We searched 11 crystals of space group Pm for one with an effective electron mass of 0.54 mₑ, within 0.05 mₑ. Each candidate was calculated in turn with PBE in GPAW 26.7.0. Earlier calculations give the band gap of every candidate. These values are listed below.

```json
[
  {"candidate": "HfSiGeSn3N8", "band gap (eV)": 0.96},
  {"candidate": "MgZnCd6Hg2Te10", "band gap (eV)": 0.33},
  {"candidate": "KScHfSnO6", "band gap (eV)": 2.60},
  {"candidate": "Mg6AlB3S12", "band gap (eV)": 2.07},
  {"candidate": "ZrSi2Ge3N8", "band gap (eV)": 2.18},
  {"candidate": "HfSi5N8", "band gap (eV)": 2.87},
  {"candidate": "MgZn3O4", "band gap (eV)": 1.26},
  {"candidate": "Mg6Al3BS12", "band gap (eV)": 2.70},
  {"candidate": "ZnCd5Se5S", "band gap (eV)": 0.51},
  {"candidate": "AlGaIn2N4", "band gap (eV)": 0.82},
  {"candidate": "HfSi7C8", "band gap (eV)": 1.52}
]
```

The choice of candidates followed a trend from earlier results for crystals of space group Pm. In these, the band gap and the effective electron mass mostly rise together.

HfSiGeSn3N8 was calculated first. It gives 0.22 mₑ. The value is too low. The next candidate, HfSi7C8, has a larger band gap of 1.52 eV and gives 0.44 mₑ. A straight line through the last two results puts the target at a band gap of about 1.77 eV. Of the remaining candidates, Mg6AlB3S12 comes nearest (2.07 eV). It gives 1.22 mₑ. The search ends here with no result. The band gap sought lies between 1.52 eV and 2.07 eV, as follows from the computed values and the search rule. None of the uncomputed candidates falls in this window. The closest result remains that of HfSi7C8, at 0.44 mₑ, against a target of 0.54 mₑ.